# Which of the single layers has the wanted ionisation energy

Using PBEsol+D3(BJ) in VASP, we calculate the ionisation energy of 9 single layers one by one until one reaches 5.1 eV, within 0.1 eV. Before these calculations, the structures had been relaxed with another method, PBE+D3(BJ).

The following table collects the band gap of the candidates from earlier calculations.

```
candidate  band gap (eV)
InSe                1.61
GeAsSe              1.87
BiI3                2.51
Bi2Te3              1.00
BiSbTe3             0.76
As                  0.26
SnSeS               0.87
H3OF                7.20
SnS2                1.50
```

Within single layers, the ionisation energy has mostly been higher where the band gap is larger, according to earlier results. This rule, limited to single layers, steers the choice of candidates. First calculated is SnS2, and the result is 6.7 eV. Since the result lies above the target, we turn to a crystal with a smaller band gap. This is As, at 0.26 eV, and it gives 4.1 eV. A linear estimate through the last two results gives a band gap of about 0.74 eV. Next is BiSbTe3, with 0.76 eV, the closest among the remaining candidates. The result is 5.1 eV. That is within the tolerance of the target, and this crystal is the one we wanted.